This search varies the share of Ta replaced by Nb for Ta3AlCo8 (C2/m) until its formation energy comes within 0.0020 eV/atom of -0.2652 eV/atom. Each run uses PBE in VASP. Runs are possible only at 0, 33.3, 66.7 and 100 %.

A run at 33.3 % opens the search with -0.2801 eV/atom. That is too low. One run does not show which way to go, so a second run follows at 100 %. It gives -0.2505 eV/atom. The linear estimate from the last two runs is about 67 %. We run at 66.7 %, the closest available setting, and get -0.2652 eV/atom. The value falls within the tolerance. No further run is needed.